We search 9 crystals of three elements for a band gap of 1.30 eV, within 0.07 eV, and calculate the band gap for one candidate at a time with GLLB-SC in GPAW. The calculations use crystal structures that we relax beforehand with r2SCAN+D3(BJ). Before the search, we collect the known mean atomic mass of every candidate in a table.

| candidate | structure | mean atomic mass (u) |
|---|---|---|
| CdH2O2 | P-3m1 | 29.28 |
| Sn3Se2S4 | P-1 | 71.37 |
| CdAsSe3 | R-3 | 84.85 |
| PtSn2S6 | C2/m | 69.43 |
| ZnGa2S4 | I-42m | 47.58 |
| BiSb3S6 | Cm | 76.66 |
| SbSI | Pnma | 93.57 |
| Hf2Se3S | P-3m1 | 104.33 |
| NbS2Cl2 | C2/m | 45.59 |

To choose the next candidate, I rely on earlier results for crystals of three elements: those with a higher mean atomic mass mostly have a smaller band gap.

The first candidate is PtSn2S6, and its band gap is 2.13 eV. Because the result is too high, we move to a higher mean atomic mass and choose SbSI (93.57 u). Its result is 2.80 eV. Against the rule of thumb, SbSI takes us further from the target. The mean atomic mass alone does not decide the outcome, and we go on. With the result above the target, we turn to a higher mean atomic mass. The candidate Hf2Se3S has a mean atomic mass of 104.33 u and gives 1.30 eV. This matches 1.30 eV within the tolerance, so the search ends here after three runs.